# Screen of films with (010) faces that contain silicon by work function

For 12 films with (010) faces that contain silicon, the question is which one has a work function of 4.62 eV, give or take 0.03 eV. The work function of each candidate is calculated in turn with PBE in VASP. Each candidate's mean nearest-neighbour distance comes from earlier calculations and is shown in the following table.

\begin{tabular}{lrrr}
\hline
candidate & crystal structure & film & mean nearest-neighbour distance (Å) \\
\hline
NiPdSiGe(010) & – & 12 Å, Ge at the surface & 2.38 \\
W3MoSi8(010) & Immm & 11.8 Å & 2.57 \\
HfVSi4(010) & Amm2 & 3.6 Å & 2.46 \\
PdWSi(010) & Pnma & 7.3 Å & 2.41 \\
ScNbSi2(010) & Pmc2\_1 & 5.2 Å & 2.53 \\
HfTiSi2(010) & Pmc2\_1 & 15.4 Å & 2.52 \\
PdSi(010) & Pnma & 6.9 Å & 2.40 \\
Zr2AlSi(010) & – & 8 Å, Al at the surface & 2.62 \\
ZrSiGe(010) & Fdd2 & 6.8 Å & 2.64 \\
HfPtSi2(010) & Pmn2\_1 & 11.5 Å & 2.54 \\
HfTaSi(010) & Amm2 & 7.1 Å & 2.67 \\
ScNbSi4(010) & Amm2 & 7.3 Å & 2.52 \\
\hline
\end{tabular}

For films with (010) faces that contain silicon, earlier results suggest that the work function is mostly smaller where the mean nearest-neighbour distance is larger. Candidates are chosen with this in mind.

For Zr2AlSi(010), the first candidate, the result is 3.97 eV. The result falls short of the target. Moving to a smaller mean nearest-neighbour distance, the next candidate is PdWSi(010) (2.41 Å), which gives 4.61 eV. This is the crystal that was looked for, so the search ends here.